Finding the thickness of a film with (001) faces at which RhRu (C2/m) reaches a target mean nearest-neighbour distance

Using PBEsol in Quantum ESPRESSO 7.5, we search for the thickness of a film with (001) faces at which the mean nearest-neighbour distance of RhRu (C2/m) equals 2.5510 Å within 0.0030 Å. You can only run the calculation at the following settings: 4.1, 8.2, 12.3 and 16.5 Å.

The first run, at 8.2 Å, gives 2.5802 Å.

That is too high. One run does not show which way to go, so the second run is at 4.1 Å. It gives 2.5507 Å.

We are within the tolerance now, so the search stops here after two runs.